## Selecting among films with (001) faces that contain carbon by their densities of states near the Fermi level

Among 11 films with (001) faces that contain carbon, I look for a density of states near the Fermi level of 0.29 states/eV per atom within 0.02 states/eV per atom. Each candidate is calculated in turn with PBEsol in GPAW. The table gives the mean nearest-neighbour distance of every candidate, as obtained in earlier calculations.

| candidate | crystal structure | film | mean nearest-neighbour distance (Å) |
|---|---|---|---|
| NbC(001) | rock salt | 13.3 Å | 2.166 |
| HfC(001) | rock salt | 7.0 Å | 2.263 |
| Ta3Nb2C5(001) | – | 11 Å, Nb at the surface | 2.173 |
| Hf3Ti2C5(001) | – | 12 Å, Ti at the surface | 2.188 |
| Ta2NbC3(001) | Immm | 9.4 Å | 2.162 |
| Ti3V2C5(001) | – | 11 Å, V at the surface | 2.035 |
| TaC(001) | rock salt | 13.3 Å | 2.167 |
| Hf3W2C5(001) | – | 12 Å, W at the surface | 2.160 |
| Ta2VC3(001) | Immm | 9.2 Å | 2.115 |
| WMoC(001) | P2_1/c | 9.1 Å | 2.068 |
| SnC(001) | Pnnm | 5.3 Å | 1.804 |

Among films with (001) faces that contain carbon, a larger mean nearest-neighbour distance has mostly gone with a lower density of states near the Fermi level in earlier results, and I rely on this to choose among the candidates.

The first candidate is SnC(001), for which I obtain 0.49 states/eV per atom. With the result above the target, I move to Ti3V2C5(001), whose mean nearest-neighbour distance of 2.035 Å is larger. The calculation gives 0.30 states/eV per atom. The value agrees with 0.29 states/eV per atom within the tolerance, so this crystal is the answer to the search.